Among 16 films with (100) faces, one with a work function of 4.533 eV within 0.060 eV is sought. PBEsol calculations in VASP 6.6.1, one candidate at a time.

Below are the mean nearest-neighbour distances of all candidates, as calculated earlier.

```
candidate,crystal structure,film,mean nearest-neighbour distance (Å)
PdPtSi(100),I-4m2,6.0 Å,2.4018
TiCd(100),P4/nmm,5.7 Å,2.7448
GdNiSi(100),P4/nmm,10.1 Å,2.4625
HfTiAg(100),I4mm,4.6 Å,2.7364
LuNi2B2C(100),I4/mmm,3.4 Å,1.7936
Ni6SiSe2(100),I4mm,5.3 Å,2.3091
NiPtGe2(100),Pmn2_1,7.2 Å,2.3834
Co2Pd(100),Immm,3.9 Å,2.3774
Al3CoNi2(100),Cmmm,4.0 Å,2.4493
TiNiSi2(100),Pmmn,7.7 Å,2.3317
LaInRh2Sb(100),I4mm,6.6 Å,2.6209
CoNi4(100),C2/m,7.1 Å,2.3897
WO2(100),rutile,12.4 Å,1.9404
TiAl(100),P4/nmm,8.4 Å,2.6656
Al2Cu(100),I4/mcm,6.0 Å,2.4929
PdIrGe(100),P4/nmm,5.8 Å,2.4581
```

In earlier results for films with (100) faces, mean nearest-neighbour distances and work functions mostly move in opposite directions: a larger mean nearest-neighbour distance usually means a smaller work function. This guides the choice.

1. The first candidate, CoNi4(100), gives 4.870 eV.
2. Above the target, so a larger mean nearest-neighbour distance is tried next. Al2Cu(100), at 2.4929 Å, gives 4.536 eV.

Match found after two runs: this crystal meets 4.533 eV within tolerance.